# Selecting one of the crystals that contain tantalum by its longitudinal speed of sound

We search 10 crystals that contain tantalum for a longitudinal speed of sound of 4.72 km/s, within 0.10 km/s. Each candidate is calculated in turn with r2SCAN in VASP.

The table below lists the volume per atom of each candidate from earlier calculations.

```
candidate,structure,volume per atom (Å³)
TaAs,I4_1md,17.40
Ti3TaC4,Pm-3m,10.44
BaTaO3,cubic perovskite,13.74
TaNbAl6,Cmmm,15.67
Ta3Au,Pm-3n,17.72
TaCo3,Cu3Au type,11.69
TiTaSi4,F222,14.22
KTaO3,cubic perovskite,12.76
HfTaB2,P4/mmm,12.90
ZrTaCN,P4/mmm,11.69
```

The choice is guided by earlier results for crystals that contain tantalum. In these, the longitudinal speed of sound is mostly lower where the volume per atom is larger.

The search begins with ZrTaCN. The calculated longitudinal speed of sound is 7.17 km/s. This is too high. A crystal with a larger volume per atom is next: TaNbAl6, with 15.67 Å³. It gives 7.16 km/s. The value is above the target, so we pick a larger volume per atom. Ta3Au has 17.72 Å³ and gives 4.30 km/s. The linear estimate for the volume per atom is about 17.42 Å³. TaAs comes closest among the remaining candidates, at 17.40 Å³. Result: 5.15 km/s. The search stopped after four runs. According to the results and the search rule, the wanted volume per atom lies between 17.40 Å³ and 17.72 Å³. No untried candidate has a volume per atom in this range. The closest result was 4.30 km/s, for Ta3Au.